We want the density of Ge5SnTe4Se2 (Cm) to be 5.71 g/cm³, give or take 0.01 g/cm³. The setting we change is the strain along [001] under uniaxial stress. Each run is a PBE calculation in GPAW. The calculations can be done at -2, -1, 0, +1 and +2 %. No other settings are available.

First run: at 0 %, we get 5.81 g/cm³. The last value was too high. Since stretching a crystal usually lowers its density, the right move is toward +1 %. The result there is 5.76 g/cm³. Draw a straight line through the last two results. It hits the target near +2.0 %. We run at +2 %, the closest setting we have, and get 5.71 g/cm³. Good, that is within the tolerance. No more runs are needed.